### Pressure as a handle on the lattice parameter a of In3BP4 (P-43m)

We look for the pressure at which In3BP4 (P-43m) has a lattice parameter a of 5.521 Å, within 0.002 Å, using PBEsol in VASP 6.6.1. Runs are possible only at the following settings: 0, 0.5, 1, 1.5 and 2 GPa.

The search begins with a run at 0 GPa, which gives 5.533 Å.

Our value is too high. It is known that pressure usually shortens the lattice parameters. Following that, we try 0.5 GPa and obtain 5.522 Å. The result lies within the tolerance, and the search is done after two runs.